# Screening crystals of three elements by effective hole mass

Here I try to find, out of 10 crystals of three elements, one whose effective hole mass is 0.52 mₑ within 0.06 mₑ. Each candidate is calculated separately with LDA in SIESTA 5.4.2. The calculations start from structures previously relaxed with PBE. For each candidate, the band gap is available from earlier calculations:

| candidate | structure | band gap (eV) |
|---|---|---|
| Si7SnC8 | P3m1 | 0.8 |
| GaAlAs2 | R3m | 0.6 |
| HfPbO3 | Cm | 1.5 |
| CoSbS | P2_13 | 0.5 |
| LiNbO3 | C2/m | 3.5 |
| Sc3AlO6 | Cm | 3.5 |
| GaAl3N4 | P3m1 | 3.4 |
| CsAu3S2 | P-3m1 | 2.4 |
| Zn3CdO4 | P-4m2 | 0.3 |
| Al5As2P3 | R3m | 1.2 |

My choice was guided by earlier results for crystals of three elements. In these, a larger band gap mostly comes with a larger effective hole mass. My first calculation is for Si7SnC8 and gives 0.59 mₑ. To bring the value down, I pick CoSbS, with a smaller band gap (0.5 eV), and get 0.53 mₑ. This is the crystal I was looking for.